# Which of the crystals of space group C2/m that contain oxygen has the wanted density?

The task is to find, among 14 crystals of space group C2/m that contain oxygen, a crystal whose density is 5.8 g/cm³. A deviation of 0.2 g/cm³ is allowed. The calculations use PBE in VASP, one crystal after another. The mean atomic mass of each candidate is already known. It is listed below.

\begin{tabular}{lr}
\hline
candidate & mean atomic mass (u) \\
\hline
MgZn2O3 & 33.8 \\
Ge4Bi2O & 103.5 \\
TiO & 31.9 \\
PbO2 & 79.7 \\
In2Si2O7 & 36.2 \\
Zn3O & 53.0 \\
Be2CdO3 & 29.7 \\
SnO & 67.4 \\
Y2Si3O & 46.3 \\
SrO & 51.8 \\
In2Ge2O7 & 44.3 \\
ZrO2 & 41.1 \\
Na3AlO3 & 20.6 \\
Mg2CdO3 & 34.8 \\
\hline
\end{tabular}

For crystals of space group C2/m that contain oxygen, earlier results link the two properties: a higher mean atomic mass mostly comes with a higher density. This tells us which candidate to try.

The first candidate is Na3AlO3. Its density comes out as 2.4 g/cm³. Too low. We move to a higher mean atomic mass and choose SnO (67.4 u). This gives 5.9 g/cm³. So this is the crystal we wanted. The search took two runs.